I looked for the share of Sb replaced by Bi at which the formation energy of SbSBr (Pnma) comes to −0.745 eV/atom, within 0.006 eV/atom, using PBE+D3(BJ) in GPAW 26.7.0. Settings other than 0, 25, 50, 75 and 100 % cannot be run.

At 75 %, the first run gives −0.718 eV/atom. The value is too high. With only one run the direction is unknown, so I tried 100 %, which gives −0.747 eV/atom.

That is within the tolerance of the target, so the search ends here. Between the runs, interpolation gives −0.745 eV/atom at about 98.3 %.